Among 11 crystals of space group Pm-3m, we looked for an effective hole mass of 0.573 mₑ, within 0.100 mₑ. The effective hole mass was computed with LDA in FLEUR MaX-R8.1 for one candidate at a time. The crystal structures had been relaxed beforehand with PBEsol. Earlier calculations provide the band gap for all candidates. The table lists them.

```
candidate	band gap (eV)
Rb3LiI4	3.1
RbLi3I4	3.2
Li4Cl3F	5.6
BaSr3F8	6.3
KAg3Br4	0.5
Ca3SbN	0.3
Na4Br3Cl	4.0
Ba3SrF8	6.3
CsK3H4	2.2
Li4ClF3	7.3
Ca3BiN	0.3
```

The choice of candidates followed a trend from earlier results for crystals of space group Pm-3m. In these, the band gap and the effective hole mass mostly rise together.

For Ca3SbN, the first candidate, the effective hole mass is 0.136 mₑ. To raise the result, we chose CsK3H4, whose band gap is larger (2.2 eV). This gives 0.736 mₑ. The result exceeds the target. KAg3Br4, with its smaller band gap of 0.5 eV, gives 0.617 mₑ. Its value matches 0.573 mₑ within the tolerance, so this crystal is the one we looked for.